**Finding the biaxial strain in the (0001) plane that gives ScGa2InO6 (R3) a target band gap**

For ScGa2InO6 (R3), we search for the biaxial strain in the (0001) plane that gives a band gap of 2.86 eV within 0.02 eV, using PBEsol in Quantum ESPRESSO. The data set contains runs at -1.5, -0.75, 0, +0.75 and +1.5 % only.

Starting at 0 %, the calculation gives 2.79 eV. The value lies below the target. A single run cannot tell the direction, so we try -1.5 % next and obtain 2.90 eV. From a linear estimate through the last two points, the target lies near -0.95 %. We take -0.75 %, the nearest setting, and get 2.86 eV. This lies within the tolerance, so the search stops.